This section seeks the share of Sb replaced by Bi that brings the lattice parameter a of B2SbAs (P-4m2) to 3.6267 Å, within 0.0030 Å. The calculations are done with PBE in VASP. Within this work, runs are possible at 0, 25, 50, 75 and 100 % and at no other settings.

A first run is made at 75 % and gives 3.6179 Å.

Since the value is too low and one run alone cannot show the direction, a second run follows at 25 %, giving 3.5848 Å.

From a straight line through the last two points, about 88 % should reach the target. Running at the nearest setting, 100 %, gives 3.6342 Å.

No setting reaches the target. The neighbouring settings 75 % and 100 % give results on either side of 3.6267 Å, but neither lies within the tolerance. The closer of the two is 100 %, with 3.6342 Å. A straight line between the two results reaches the target at about 88 %.